Tuning the minimum direct gap of CaMg2Bi2 (P-3m1) through the pressure

For CaMg2Bi2 (P-3m1), the pressure is varied until the minimum direct gap reaches 1.15 eV within 0.02 eV. Each run is a G0W0@PBEsol calculation in VASP 6.6.1. These calculations start from structures that had already been relaxed with PBEsol. No values are stored for settings other than 0, 1, 2 and 4 GPa.

The search opens with a run at 0 GPa, which gives 1.03 eV. A first run at the edge of the range gave a value that was too low. Because settings remain on one side only, 1 GPa is tried next. It gives 1.14 eV. This is within the tolerance, so the search ends here.